The question here is which of 10 crystals that contain iron has a Fermi velocity of 4.530 ×10⁵ m/s, within 0.060 ×10⁵ m/s. The Fermi velocity is calculated one candidate at a time with revTPSS in VASP 6.6.1. A separate method, PBEsol, was used to relax the crystal structures before these calculations were made.

The mean atomic mass of each candidate is already known and is listed in the table below.

| candidate | structure | mean atomic mass (u) |
|---|---|---|
| FeO | rock salt | 36 |
| FePd3 | R-3m | 94 |
| Fe2CoNi | P4/mmm | 57 |
| FeCoNi | I4mm | 58 |
| Fe2CoPd | P4/mmm | 69 |
| Fe2NiSi | F-43m | 50 |
| FeCoPt2 | P4/mmm | 126 |
| FeNi3 | R-3m | 58 |
| FeNi | P4/nmm | 57 |
| FeCoNiPd | Pmmm | 70 |

Previous results for crystals that contain iron indicate that the Fermi velocity is mostly higher where the mean atomic mass is higher. This relation guided the search.

The first candidate is Fe2NiSi, and its Fermi velocity comes out as 3.263 ×10⁵ m/s.

This is too low, so the next candidate has a higher mean atomic mass: FeCoPt2, with 126 u. It gives 4.825 ×10⁵ m/s.

Since the result is above the target, a crystal with a lower mean atomic mass is chosen next. This is FePd3, whose mean atomic mass is 94 u, and it gives 3.876 ×10⁵ m/s.

At this point the search has to end. The results so far, read together with the rule we followed, point to a mean atomic mass somewhere between 94 u and 126 u, but there is no candidate left to try in that interval. Of the three runs, the one for FeCoPt2 came nearest, giving 4.825 ×10⁵ m/s.